# Determination of the share of S replaced by Se that gives BiSbS3 (R3m) a specified lattice parameter a

The objective is a lattice parameter a of 3.994 Å for BiSbS3 (R3m), to within 0.007 Å, by adjusting the share of S replaced by Se. Each run is a PBE+D3(BJ) calculation in the unnamed plane-wave code. Calculations are available only at the following settings: 0, 33.3, 66.7 and 100 %.

At 100 %, the initial run gives 4.086 Å. With the first run at the limit of the range giving too high a value, the remaining settings all lie on one side of it. Of these, 33.3 % is taken next. The result is 3.996 Å. This satisfies the tolerance, and the search is concluded.